The question here is which of the 11 crystals of three elements comes to a bulk modulus of 147 GPa, to within 5 GPa. Calculations are done one candidate at a time, with MACE-MPA-0+D3(BJ) in MACE.

The table below lists the volume per atom of each candidate, taken from earlier calculations.

| candidate | volume per atom (Å³) |
|---|---|
| CaPbO3 (R-3) | 14.499 |
| GaInSb2 (P-4m2) | 31.631 |
| MgPbO2 (P4mm) | 16.991 |
| As2Te2Se (R-3m) | 26.376 |
| Al2TeSe (R3m) | 27.223 |
| GeSnO3 (R32) | 12.571 |
| Y5GaN6 (P-6m2) | 16.087 |
| ZnHgS2 (P6_3mc) | 22.575 |
| SnSiO4 (C2) | 17.879 |
| MgZnO2 (R-3m) | 9.668 |
| Sb2Te2Se (Pm) | 29.767 |

Among crystals of three elements, a larger volume per atom has mostly gone with a lower bulk modulus in earlier results. The search used this as a guide.

First candidate: MgZnO2, 170 GPa. As the result exceeds the target, the next candidate has a larger volume per atom. CaPbO3 (14.499 Å³) yields 114 GPa. Taking the last two results as points on a straight line places the target at a volume per atom near 11.652 Å³. With 12.571 Å³, GeSnO3 is the nearest remaining candidate. It gives 145 GPa. This crystal meets the target within the tolerance, and the search finished after three runs.